My aim was to find a crystal among 14 crystals that contain scandium with a band gap of 4.8 eV, allowing a deviation of 0.1 eV. Each candidate was calculated separately with r2SCAN in the unnamed code.

I started from earlier calculations of the volume per atom, which I collected for all candidates in this table:

| candidate | volume per atom (Å³) |
|---|---|
| RbScSeO (Pmm2) | 26.81 |
| ScAlGa2O6 (R3) | 9.80 |
| YSc2AlN4 (I4/mmm) | 11.61 |
| ScTl3C3 (P6_3/mmc) | 17.06 |
| Sc3AlO (Pm-3m) | 16.70 |
| YSc2Al2N5 (R3m) | 10.76 |
| Sc2Al2As3N (I4/mmm) | 17.52 |
| Sc3GaN4 (C2/m) | 10.95 |
| Sc4PdPt3Sb4 (P-43m) | 21.34 |
| ScHfSn (P4/nmm) | 23.33 |
| ScNb3Al12 (P4mm) | 16.08 |
| Th3Sc (Cu3Au type) | 30.71 |
| YSc2In2N5 (R3m) | 12.51 |
| Sc2O3 (Pnma) | 10.32 |

My choice was guided by a trend in earlier results for crystals that contain scandium: those with a larger volume per atom mostly have a smaller band gap.

I started with Sc4PdPt3Sb4, which gave 0.5 eV. Since the result was below the target, I moved to a smaller volume per atom and tried ScAlGa2O6 (9.80 Å³), which gave 4.8 eV. This crystal is the one I was looking for, so the search ended there.